The task: find the pressure at which NaBr (rock salt) has a change in volume per atom of −8.13 %, within 0.60 %. We use PBE in VASP for each run. Only a fixed set of settings can be run: 2, 4, 6 and 8 GPa.

First run: at 6 GPa, we get −17.48 %. Too low. We do not yet know which way the setting should move. A second run at 4 GPa gives −13.39 %.

Using a straight line through the last two runs, we expect the target near 1.4 GPa. The closest setting is 2 GPa, and it gives −7.95 %. The search ends here, after three runs, since this result meets the target within the tolerance.